The question is at which biaxial strain in the (001) plane the density of MgZnSnO4 (Imma) reaches 5.566 g/cm³, within 0.005 g/cm³. Calculations with rigid-ion Morse in LAMMPS 22 Jul 2025 answer it. Runs could be performed at 0, +1, +2 and +3 % and at no other settings.

The first run, at 0 %, gives 5.640 g/cm³.

Since stretching a crystal usually lowers its density and the present value is too high, +1 % is the natural next setting. It yields 5.600 g/cm³.

Drawn through the last two runs, a straight line meets the target at about +1.8 %. The next run is at +2 %, the nearest setting, and gives 5.564 g/cm³.

At +2 %, the result of 5.564 g/cm³ lies within the tolerance, and the search ends after three runs.